Selection of a crystal with a specified maximum zone-centre phonon frequency without LO shift from crystals with the antifluorite structure

The aim was to identify, among 15 crystals with the antifluorite structure, a crystal whose maximum zone-centre phonon frequency without LO shift equals 344.0 cm⁻¹ to within 8.0 cm⁻¹. Calculations at the MACE-MPA-0 level were run with MACE for one candidate at a time.

Known values of the mean atomic mass for the candidates are listed as follows.

| candidate | mean atomic mass (u) |
|---|---|
| Pd2Si | 80 |
| Al2Sn | 58 |
| Rb2S | 68 |
| Al2Co | 38 |
| Ir2P | 138 |
| Li2Se | 31 |
| Mg2Pt | 81 |
| Ga2Pt | 112 |
| Ir2N | 133 |
| In2Pt | 142 |
| Hf2Ni | 139 |
| Ti2Co | 52 |
| Al2Pt | 83 |
| Ga2Au | 112 |
| Be2Ge | 30 |

The selection is guided by earlier results for crystals with the antifluorite structure, in which a higher mean atomic mass mostly went with a lower maximum zone-centre phonon frequency without LO shift.

For In2Pt, calculated first, the result was 129.8 cm⁻¹. The value falls short of the target. Accordingly, Ti2Co, whose mean atomic mass is lower at 52 u, was calculated next and yielded 243.4 cm⁻¹. Since the last result was too low, a candidate with a lower mean atomic mass was taken. For Be2Ge (30 u), 404.7 cm⁻¹ was obtained. A linear estimate from the last two results placed the target at a mean atomic mass of about 38 u. The nearest candidate left was Al2Co (38 u), which gave 280.4 cm⁻¹. Drawing a straight line through the previous two results pointed to a mean atomic mass of about 34 u. Among those left, Li2Se (31 u) was closest. Its result was 340.4 cm⁻¹. The target of 344.0 cm⁻¹ is thus met within the tolerance, and the search is concluded after five runs.